**Finding the biaxial strain in the (001) plane at which YPbPS (P4/mmm) reaches a target density**

For YPbPS (P4/mmm), the question was which biaxial strain in the (001) plane would bring the density to 5.908 g/cm³, within 0.020 g/cm³. Runs with PBE in VASP 6.6.1 were made to settle it. Runs could be carried out only at -1.2, 0, +1.2 and +2.4 %, so the search was restricted to these settings.

The search started with a run at 0 %, which gave 6.044 g/cm³. Given a value that was too high, and given that stretching a crystal usually lowers its density, the search moved to +2.4 %. The calculation returned 5.801 g/cm³.

The linear estimate from the last two runs was about +1.3 %. The closest setting available was +1.2 %, and it gave 5.920 g/cm³. This fell within the tolerance, so the search was complete after three runs.